## Which strain along [100] under uniaxial stress brings Nb3VO8 (Pmmm) to the wanted volume per atom

You wanted to know at which strain along [100] under uniaxial stress Nb3VO8 (Pmmm) has a volume per atom of 11.45 Å³, to within 0.01 Å³. I ran r2SCAN in VASP 6.6.1 at several settings to find out. The setup allows runs at -2.4, -1.6, -0.8 and 0 %, but not at any other setting.

I started at 0 %, which gave 11.52 Å³. With the current value too high, and given that stretching a crystal usually gives it more volume, the sensible next step was -1.6 %. It produced 11.45 Å³. That was close enough, so the search ended after two runs.